## A target minimum direct gap among crystals that contain germanium

This entry looks for a minimum direct gap of 1.09 eV, to within 0.04 eV, among 8 crystals that contain germanium, calculating one candidate at a time with PBE in SIESTA 5.4.2. Before these calculations, all crystal structures had been relaxed with rev-vdW-DF2.

Below, each candidate with its mean atomic mass, which is known beforehand.

<table>
<tr><th>candidate</th><th>structure</th><th>mean atomic mass (u)</th></tr>
<tr><td>GeBiSb3S7</td><td>P3m1</td><td>72.6</td></tr>
<tr><td>GePb7O8</td><td>Cm</td><td>103.2</td></tr>
<tr><td>Ge2Bi2Te5</td><td>R3m</td><td>133.5</td></tr>
<tr><td>GeBiSb3Te7</td><td>P3m1</td><td>128.3</td></tr>
<tr><td>Ge2SeS</td><td>P2_1/m</td><td>64.1</td></tr>
<tr><td>Sc2Ge2S5</td><td>P-3m1</td><td>43.9</td></tr>
<tr><td>ZnGe2SnO4</td><td>I4mm</td><td>49.2</td></tr>
<tr><td>MgGeO2</td><td>P4mm</td><td>32.2</td></tr>
</table>

Within crystals that contain germanium, earlier results mostly pair a higher mean atomic mass with a smaller minimum direct gap. The selection follows this. The search starts with Ge2Bi2Te5, whose minimum direct gap comes out at 0.35 eV. The result lies below the target, so the search moves to a lower mean atomic mass. GePb7O8, at 103.2 u, gives 1.10 eV. That matches the target within tolerance, and the search ends with this crystal.